Among 13 crystals of space group P4/mmm, the crystal with a formation energy of −2.24 eV/atom, within 0.10 eV/atom, was searched for by calculating candidates individually with r2SCAN in VASP.

The table below gives the mean nearest-neighbour distance of every candidate as known from previous calculations.

| candidate | mean nearest-neighbour distance (Å) |
|---|---|
| Mg4GeSn | 2.820 |
| BaCaSn2O6 | 2.194 |
| La2GaBiBr3 | 2.992 |
| Al5AgWMo | 2.722 |
| Th2SiGeTe2 | 3.085 |
| Sr2TaRuO6 | 2.119 |
| SrYFe2O5 | 2.099 |
| NbAlC2 | 2.190 |
| V3Cr5 | 2.464 |
| ZrHfGe2O6 | 2.204 |
| La2ScInO6 | 2.204 |
| Sr3HfNb2O9 | 2.192 |
| Rb2TaNbO6 | 2.191 |

The selection relied on a trend seen in earlier results for crystals of space group P4/mmm, in which a larger mean nearest-neighbour distance usually accompanies a higher formation energy. The search started with Mg4GeSn, yielding −0.27 eV/atom. With the result above the target, the search moved to ZrHfGe2O6, whose mean nearest-neighbour distance is smaller at 2.204 Å, and obtained −2.26 eV/atom. This crystal thus satisfies the target of −2.24 eV/atom and concludes the search.